At which pressure does the lattice parameter b of Hf2TaVSi4 (Pmmm) come to 4.41 Å, within 0.01 Å? This was determined from r2SCAN calculations performed in VASP 6.6.1. Runs are available at 0, 3, 6 and 12 GPa and at no other settings.

At 0 GPa, the initial run gave a value of 4.58 Å.

The value obtained so far was too high. Since pressure usually shortens the lattice parameters, the next run used 3 GPa, which gave 4.53 Å.

A straight line through the last two points reaches the target at about 10.2 GPa. The nearest available setting is 12 GPa, which gave 4.41 Å.

With this value inside the tolerance, the search was concluded.